**Search of crystals that contain sulfur for a set value of formation energy**

Calculations with PET-OMat-S+D3(BJ) in UPET are used to find, among 10 crystals that contain sulfur, one whose formation energy is -1.14 eV/atom within 0.03 eV/atom. Candidates are taken one at a time.

The mean atomic mass of each candidate is already known and is listed below.

| candidate | mean atomic mass (u) |
|---|---|
| Hg6TeS5 (P31m) | 124 |
| Li6HS2I (C2) | 23 |
| IrSbS (Pca2_1) | 115 |
| Ga8Te2Se3S3 (P3m1) | 72 |
| LaScB2S6 (R-3) | 40 |
| Mg3Cd3Te4S2 (Pm) | 82 |
| ZnCd8Hg3Se10S2 (P1) | 101 |
| Si2SeS3 (P-3m1) | 39 |
| ZrHf2S6 (C2/m) | 71 |
| GeSnS4 (P2/m) | 53 |

In earlier results for crystals that contain sulfur, a higher formation energy was mostly found where the mean atomic mass was higher. This relation, limited to crystals that contain sulfur, is used to select candidates.

1. The search starts with ZnCd8Hg3Se10S2, which gives -0.47 eV/atom.
2. Too high, so the search moves to a lower mean atomic mass. GeSnS4, at 53 u, yields -0.43 eV/atom.
3. With GeSnS4 the result moves the wrong way, so the mean atomic mass is only a rough guide. The search continues from here. Since the result exceeds the target, Li6HS2I is chosen next for its lower mean atomic mass of 23 u. Its value is -1.13 eV/atom.

The crystal sought has therefore been found, after three runs.